Selecting from films with (100) faces by work function

The task is to find, among 11 films with (100) faces, a crystal with a work function of 4.43 eV, within 0.03 eV. The work function is computed for one candidate after another, using PBE in the unnamed plane-wave code. Earlier calculations provide one number per candidate, the mean nearest-neighbour distance. The table shows them.

| candidate | crystal structure | film | mean nearest-neighbour distance (Å) |
|---|---|---|---|
| Mn2SiGe(100) | P2_1 | 4.6 Å | 2.41 |
| TaWN2(100) | Imm2 | 7.3 Å | 2.13 |
| Cu3SbSe4(100) | I-42m | 8.6 Å | 2.41 |
| Al4CuRu(100) | P4/nmm | 6.2 Å | 2.48 |
| ZrTaIr2Si2(100) | Pmn2_1 | 5.8 Å | 2.49 |
| Ti2SeS(100) | Imm2 | 8.4 Å | 2.48 |
| TiAl2(100) | Cmmm | 9.8 Å | 2.75 |
| YScPb(100) | I4/mmm | 9.0 Å | 3.14 |
| GePb2(100) | I-4m2 | 4.7 Å | 2.97 |
| Al2Pt(100) | I4/mcm | 6.1 Å | 2.50 |
| Co2Cu(100) | I4/mmm | 6.4 Å | 2.40 |

Earlier results for films with (100) faces show a trend. Those with a larger mean nearest-neighbour distance mostly have a smaller work function. We use this to guide the choice. A first calculation for YScPb(100) yields a work function of 3.48 eV. We are below the target. We therefore move to a smaller mean nearest-neighbour distance. The candidate Al2Pt(100) has 2.50 Å and gives 3.81 eV. That value is too low. A smaller mean nearest-neighbour distance should help, so we try TaWN2(100) (2.13 Å). The result is 4.56 eV. We are above the target. We therefore move to a larger mean nearest-neighbour distance. The candidate Co2Cu(100) has 2.40 Å and gives 4.38 eV. Step one is to fix the range. By the search rule and the results so far, the mean nearest-neighbour distance of the wanted crystal lies between 2.13 Å and 2.40 Å. Step two is to compare the untried candidates with this range. No candidate falls within it. The closest result stays with Co2Cu(100), at 4.38 eV.